Calculations with GFN1-xTB in tblite determine at which biaxial strain in the (001) plane the density of Si2Sn (I-4m2) comes to 3.88 g/cm³ within 0.01 g/cm³. The available settings are limited to -2.25, -1.5, -0.75 and 0 %.

Our starting point is 0 %, with a result of 3.85 g/cm³. So far the result is too low. From physics, stretching a crystal usually lowers its density. This points to -0.75 %, and the run gives 3.88 g/cm³. This satisfies the tolerance, and the search concludes.